### Search over thickness of a film with (11-20) faces for a target ionisation energy of KSrCO3F (P-6m2)

The aim was to find the thickness of a film with (11-20) faces at which the ionisation energy of KSrCO3F (P-6m2) reached 5.76 eV, within 0.01 eV. Each run was an r2SCAN+D3(BJ)-ATM calculation in the unnamed plane-wave code. Only 5.2, 7.8, 10.5 and 13.1 Å were available as settings for the runs.

A first run was made at 7.8 Å, giving 5.68 eV. Since the result was too low and a single run did not show the direction, 10.5 Å was tried next. The value there was 5.73 eV. The direction was right, but the target was not yet reached, so 13.1 Å came next and gave 5.76 eV. The result matched the target of 5.76 eV within the tolerance, and no further runs were made.